**Finding a target substitution energy among silver-doped crystals**

Goal: a substitution energy of 4.146 eV, to within 0.100 eV. The candidates are 13 silver-doped crystals. r2SCAN calculations in the unnamed plane-wave code are run for one at a time. Below is the distance to the site's neighbours of each candidate, taken from earlier calculations.

```
candidate     crystal structure                      defect  mean distance to neighbours (Å)
CdSe                  rock salt  Ag-doped, cell of 32 atoms                           2.8574
TiZnO3                      R-3  Ag-doped, cell of 40 atoms                           2.2362
ZnTe                   wurtzite  Ag-doped, cell of 36 atoms                           2.7385
Cd3Hg3Te4Se2                 Cm  Ag-doped, cell of 24 atoms                           2.7412
CuAu                     P4/mmm  Ag-doped, cell of 32 atoms                           2.7507
CaSO4                      Cmcm  Ag-doped, cell of 48 atoms                           2.4996
Zn2GaCuS4                 I-42m  Ag-doped, cell of 32 atoms                           2.4731
TaPd3                    I4/mmm  Ag-doped, cell of 36 atoms                           2.8016
ZnO                 zinc blende  Ag-doped, cell of 32 atoms                           2.2172
Mg2Zn5O7                    R3m  Ag-doped, cell of 42 atoms                           2.2143
TiAu2                    I4/mmm  Ag-doped, cell of 27 atoms                           2.8323
LiCl                  rock salt  Ag-doped, cell of 54 atoms                           2.6879
CoCuSi4                    R-3m  Ag-doped, cell of 24 atoms                           2.5258
```

The choice is guided by earlier results. In silver-doped crystals, a larger distance to the site's neighbours mostly comes with a lower substitution energy.

The search begins with Ag-doped Zn2GaCuS4. It gives 2.120 eV. The value is below the target. Next is Ag-doped TiZnO3, with a smaller distance to the site's neighbours of 2.2362 Å. It gives 3.979 eV. Draw a straight line through the last two results. It reaches the target near a distance to the site's neighbours of 2.2149 Å. The closest remaining candidate is Ag-doped Mg2Zn5O7 (2.2143 Å), which gives 4.150 eV. Close enough. This is the crystal with a result near 4.146 eV, and no more candidates are needed.